r2SCAN+SOC calculations in the unnamed code are used to find at which share of Ti replaced by Hf the lattice parameter c of Ti4AlRu5 (P4/mmm) equals 15.370 Å, within 0.008 Å. Calculations can be carried out only at the following settings: 0, 5, 12.5 and 25 %.

The search starts at 5 %, which gives 15.238 Å. Since the value is too low and a single run gives no direction, a second run follows at 12.5 %, giving 15.297 Å. From a linear estimate through the last two runs, the target lies near 21.8 %. The run at 25 %, the closest available, gives 15.370 Å. This meets the target of 15.370 Å within the tolerance, and no further runs are needed after three runs.